The aim is to find, among 12 crystals of space group Pa-3 that contain sulfur, a crystal whose lattice parameter a is 6.47 Å within 0.03 Å. Each candidate is calculated in turn with PET-MAD-S 1.6 in UPET 0.3.1.

The table gives the mean atomic mass, already known, for every candidate.

| candidate | mean atomic mass (u) |
|---|---|
| HfS2 | 80.9 |
| SnS2 | 60.9 |
| PdS2 | 56.8 |
| ZnS2 | 43.2 |
| OsS2 | 84.8 |
| NiS2 | 40.9 |
| IrS2 | 85.4 |
| FeS2 | 40.0 |
| HgS2 | 88.2 |
| CdS2 | 58.8 |
| RuS2 | 55.1 |
| GeS2 | 45.6 |

Among crystals of space group Pa-3 that contain sulfur, a higher mean atomic mass mostly goes with a larger lattice parameter a, according to earlier results. The choice of candidate follows this.

1. First up is HfS2, with a result of 6.27 Å.
2. That lies below the target. Choosing a higher mean atomic mass leads to IrS2, at 85.4 u, which gives 5.72 Å.
3. IrS2 goes the wrong way, which shows that mean atomic mass is not all that matters. The search continues from here. Since the value is too low, HgS2 follows, with its higher mean atomic mass of 88.2 u. The result is 6.46 Å.

Its result matches the target of 6.47 Å within the tolerance, and the search stops after three runs.